## Selection of a crystal from crystals that contain sodium for a set band gap

Among 10 crystals that contain sodium, a crystal with a band gap of 2.359 eV, to within 0.200 eV, was sought. Candidates were calculated one after another with HSEsol, using VASP. The calculations used structures that had previously been relaxed with PBEsol.

The mean atomic mass of each candidate was already known and is listed in the following table.

| candidate | structure | mean atomic mass (u) |
|---|---|---|
| Na2Mn2SbAs | P4mm | 59 |
| NaLiH2 | P4/mmm | 8 |
| KNaI2 | R-3m | 79 |
| NaAg2Sb | Heusler | 90 |
| NaLiNb2O6 | R3 | 31 |
| NaNb2HO6 | R3 | 31 |
| NaTiAs | P4/nmm | 49 |
| Na2NbSbO6 | P4/mmm | 36 |
| NaAu2Sb | Heusler | 135 |
| NaF | rock salt | 21 |

The choice of candidates was guided by earlier results for crystals that contain sodium, in which the band gap was mostly smaller where the mean atomic mass was higher.

Na2Mn2SbAs was calculated first, and its band gap was found to be 1.364 eV. To raise the result, a candidate with a lower mean atomic mass was selected, namely NaTiAs (49 u). It gave 0.000 eV. The value for NaTiAs departed from the target rather than approaching it, indicating that factors other than the mean atomic mass were involved. Being too low, the result led to the choice of NaF, a crystal with a lower mean atomic mass of 21 u, which yielded 8.392 eV. A straight line through the last two results put the target at a mean atomic mass of about 41 u. Of the candidates left, Na2NbSbO6 came nearest, at 36 u, and it gave 2.396 eV. This crystal satisfied the requirement of 2.359 eV, and the search closed after four runs.